The share of V replaced by Hf is sought at which the net spin moment per atom of VCo (CsCl type) comes to 0.675 μB, to within 0.030 μB. Runs use HSE06 with the unnamed code. The entries for this crystal cover 0, 25, 50, 75 and 100 % and no other settings.

The first run, at 0 %, gives 0.998 μB. A value above the target at the end of the range leaves only one direction open. The run with 25 % comes next and gives 0.925 μB. The last step went the right way but not far enough, so 50 % is next. It gives 0.813 μB. A straight line through the last two runs reaches the target at about 81 %. The nearest available setting, 75 %, gives 0.675 μB. The result lies within the tolerance, and the search stops here.